The task was to find the pressure at which the c-axis lattice thermal conductivity at 300 K of MgCdSeS (P3m1) reached 2 W/(m K), within 1 W/(m K). This was determined with PBEsol calculations in VASP. The calculations could be set up at 0, 1.5, 3 and 6 GPa and at no other settings.

Run one was done at 0 GPa and gave 9 W/(m K). The initial setting was at one end of the range, and the result was too high. All remaining candidates lay on one side of it. The next run used 1.5 GPa and gave 7 W/(m K). A straight line through the last two runs reached the target at about 5.2 GPa. The nearest available setting was 6 GPa, which gave 2 W/(m K). The result met the target of 2 W/(m K) within the tolerance, so no further runs were made.